The question is which of 12 crystals that contain potassium has a maximum zone-centre phonon frequency without LO shift of 378.9 cm⁻¹, within 30.0 cm⁻¹. The maximum zone-centre phonon frequency without LO shift is calculated for one candidate at a time with PBEsol in VASP. The candidates and their known mean atomic masses are:

| candidate | structure | mean atomic mass (u) |
|---|---|---|
| K2ScCuI6 | Fm-3m | 94.81 |
| K2CdSe2O6 | R-3m | 40.41 |
| KNa2TlF6 | Fm-3m | 40.34 |
| K2NiO2 | I4/mmm | 33.78 |
| K2TaNbO6 | Fm-3m | 44.80 |
| KLiNb2O6 | R32 | 32.78 |
| KInSe2 | I4/mcm | 77.97 |
| KAlSi | half-Heusler | 31.39 |
| K2PtCl6 | Fm-3m | 54.00 |
| KSnBi | P6_3mc | 122.26 |
| K4ZnAsP | R3m | 46.81 |
| K2AuBi | Cmcm | 121.04 |

Among crystals that contain potassium, the mean atomic mass and the maximum zone-centre phonon frequency without LO shift have mostly moved in opposite directions in earlier results: where the mean atomic mass is higher, the maximum zone-centre phonon frequency without LO shift is usually lower. The search uses this as a guide.

K2AuBi is calculated first and gives 154.9 cm⁻¹.

That is too low, so the next candidate should have a lower mean atomic mass: K2ScCuI6, with 94.81 u. It gives 194.3 cm⁻¹.

Since the value is too low, a lower mean atomic mass is needed. KInSe2 has 77.97 u and gives 228.5 cm⁻¹.

Too low, so I pick K2PtCl6, whose mean atomic mass is lower at 54.00 u. Its result is 345.4 cm⁻¹.

A linear estimate from the last two results gives a mean atomic mass of about 47.13 u. The closest remaining candidate is K4ZnAsP (46.81 u). Its result is 392.7 cm⁻¹.

With this, the crystal that meets the target of 378.9 cm⁻¹ is found, and the search ends.